The target is a longitudinal speed of sound of 3.812 km/s, within 0.080 km/s, among 12 crystals of space group P3m1. Each candidate is calculated separately with Stillinger-Weber in LAMMPS. For each candidate, the mean nearest-neighbour distance is known from earlier calculations:

| candidate | mean nearest-neighbour distance (Å) |
|---|---|
| Cd6Te3Se2S | 2.645 |
| Zn2CdS3 | 2.364 |
| Cd6TeSe5 | 2.630 |
| Zn4Te3Se | 2.568 |
| Zn5CdSe2S4 | 2.376 |
| Cd2HgSeS2 | 2.543 |
| Zn6Cd2SeS7 | 2.368 |
| Cd4TeSe3 | 2.637 |
| HgCdTe2 | 2.799 |
| Zn3CdSeS3 | 2.387 |
| ZnCd2Te3 | 2.716 |
| Cd4HgTe5 | 2.803 |

Earlier results for crystals of space group P3m1 show that those with a larger mean nearest-neighbour distance mostly have lower values of longitudinal speed of sound. This guides the choice.

Calculated first, Zn2CdS3 gives 5.392 km/s.

This is above the target. A candidate with a larger mean nearest-neighbour distance should help, and Cd6Te3Se2S has one, at 2.645 Å. Its result is 3.769 km/s.

Being close enough to 3.812 km/s, this crystal ends the search.